Target: minimum direct gap of 4.05 eV for Mg2GeO4 (spinel), within 0.01 eV. Setting to vary: biaxial strain in the (001) plane. Calculations with r2SCAN in VASP. Crystal structures: relaxed with PBEsol first. The values here were calculated on those. The available settings are 0, +0.75, +1.5 and +2.25 %. Nothing in between can be run.

At +0.75 % the value is 3.97 eV. Under the target. A second setting is needed, +2.25 %. Result is 3.82 eV. A line through the last two points hits the target near -0.05 %. Closest option is 0 %. Got 4.05 eV. This is within the tolerance of the target. The search ends.